Among 13 crystals of two elements we look for a crystal whose elastic constant C12 is 76 GPa to within 8 GPa. Each candidate is calculated separately with PET-OMat-S, using UPET 0.3.1. The volume per atom of each candidate is known from earlier calculations and is listed below.

```
candidate           volume per atom (Å³)
NiRu7 (Im-3m)                      13.87
FeRu (CsCl type)                   12.96
La5Sn3 (P6_3/mcm)                  34.32
NbCu (R-3m)                        15.64
RhGe (CsCl type)                   14.60
SnPb (rock salt)                   31.69
TaIr3 (Cu3Au type)                 15.11
LaY (R-3m)                         34.47
Cu3Ir (I4/mmm)                     12.64
Ni3Pd (Fm-3m)                      12.08
ZrNi (CsCl type)                   16.47
ZrH2 (I4/mmm)                       9.15
Ag2O (Pn-3m)                       18.57
```

For crystals of two elements, earlier results suggest that a larger volume per atom usually comes with a lower elastic constant C12, so the choice follows that trend.

1. First, ZrH2 is calculated, with an elastic constant C12 of 103 GPa.
2. A candidate with a larger volume per atom should bring the value down. The next one is Cu3Ir, whose volume per atom is 12.64 Å³, and it gives 168 GPa.
3. The result for Cu3Ir moved away from the target, contrary to the rule of thumb. The volume per atom is therefore not all that determines the result. The search continues. Since the value exceeds the target, we turn to a crystal with a larger volume per atom, Ag2O (18.57 Å³). Its result is 74 GPa.

The search ends here after three runs: this crystal meets the target.